## Finding a crystal with a set electron affinity among films that contain selenium

Question: which of 16 films that contain selenium reaches an electron affinity of 5.23 eV, within 0.08 eV? I compute candidates one by one using PBE in GPAW 26.7.0. I start from the band gaps of the candidates, which earlier calculations provide:

\begin{tabular}{lrrr}
\hline
candidate & crystal structure & film & band gap (eV) \\
\hline
CdPbSeS(11-20) & R3m & 6.2 Å & 2.03 \\
TlAgSe(010) & Pnma & 4.7 Å & 0.95 \\
Si5Se2S8(110) & – & 10 Å, Se at the surface & 2.11 \\
AlAgTeSe(010) & Cc & 13.2 Å & 1.47 \\
In2Se3(0001) & R-3c & 9.4 Å & 1.11 \\
ZnHgSeS(11-20) & R3m & 4.1 Å & 1.72 \\
GeSe2(100) & Fdd2 & 12.7 Å & 1.16 \\
ZrSnSe4(110) & Imma & 10.9 Å & 0.63 \\
Zn2Hg3Te4Se(010) & Cm & 9.0 Å & 0.92 \\
CdHgTeSe(11-20) & P3m1 & 11.4 Å & 0.87 \\
Zn2SeS(10-10) & P6\_3mc & 3.4 Å & 2.23 \\
Cd6Te5Se(10-10) & P31m & 13.9 Å & 1.22 \\
GaInTeSe(100) & C2 & 12.7 Å & 0.80 \\
CdPbTeSe(11-20) & R3m & 6.5 Å & 1.62 \\
Cd2SeS(11-20) & R-3m & 4.0 Å & 1.06 \\
Ge2Sn2Te3Se(010) & Cm & 4.3 Å & 0.73 \\
\hline
\end{tabular}

I rely on a trend from earlier results for films that contain selenium: those whose band gap is larger mostly have an electron affinity that is smaller.

My first run is for ZnHgSeS(11-20). The electron affinity is 4.06 eV. The result is below the target. Next is Ge2Sn2Te3Se(010), whose band gap is smaller at 0.73 eV. It gives 3.90 eV. Against the rule of thumb, Ge2Sn2Te3Se(010) moved the value away from the target. The band gap does not decide everything. Since the value falls short, I move to a smaller band gap and choose ZrSnSe4(110) (0.63 eV). The result is 5.25 eV. That puts it within the tolerance of the target, so this is the crystal sought, found after three runs.